Target volume per atom for TiNbRu2 (P4/mmm): search over strain along [110] under uniaxial stress

Using UPET 0.3.1 with PET-OMat-S, we vary the strain along [110] under uniaxial stress for TiNbRu2 (P4/mmm) until its volume per atom comes to 15.314 Å³, within 0.005 Å³. Only the settings -2.25, -1.5, -0.75 and 0 % can be computed, and the search is restricted to them.

At -1.5 %, the first result is 15.251 Å³. The value so far is too low. Since stretching a crystal usually gives it more volume, the next run moves to -0.75 %. It gives 15.282 Å³.

A straight line through the last two runs reaches the target at about +0.02 %. The nearest available setting is 0 %, which gives 15.316 Å³. This is within the tolerance, so the search stops here.